For WSe2 (Fm-3m), the pressure was sought at which the density equals 9.66 g/cm³, within 0.03 g/cm³. The answer was obtained from PBEsol calculations in the unnamed plane-wave code. No runs can be made at settings other than -2, -1, 0, 3, 7, 15, 30, 50, 75 and 100 GPa.

The first run, at -1 GPa, gave 9.59 g/cm³. So far the value is too low. The next setting, 0 GPa, was picked on the side indicated by the fact that pressure raises the density, and it gave 9.67 g/cm³. The target of 9.66 g/cm³ is met within the tolerance, so no further runs were needed.